**The strain along [11-20] under uniaxial stress at which SiGe (wurtzite) reaches a given transverse strain**

The task here is to find the strain along [11-20] under uniaxial stress at which the transverse strain of SiGe (wurtzite) comes to -0.5 %, within 0.1 %. We answer it by calculation with PBEsol in VASP. Calculations are available only at the following settings: -2.4, -1.2, +1.2 and +2.4 %.

The search starts at +1.2 %, where the calculation gives -0.2 %.

It helps here to recall that a crystal that is stretched in one direction usually shrinks across it. The value obtained so far is too high, so the next run uses +2.4 %, on the side this indicates, and yields -0.5 %. This lies within the tolerance of the target, so the search ends after two runs.